The task is to find the thickness of a film with (001) faces at which HfTa2C3 (Immm) has a density of states near the Fermi level of 0.37 states/eV per atom, within 0.02 states/eV per atom. For this, calculations are made with PBE in Quantum ESPRESSO. For this question, the settings at which runs can be carried out are 4.8, 9.6, 14.4 and 19.2 Å, and no others.

A value of 0.29 states/eV per atom is found in the first run, which is made at 14.4 Å. Here the result lies too low. To find out which way to go, a second run is needed, and it is made at 9.6 Å. A value of 0.36 states/eV per atom is obtained. This is within the tolerance, so the search is complete.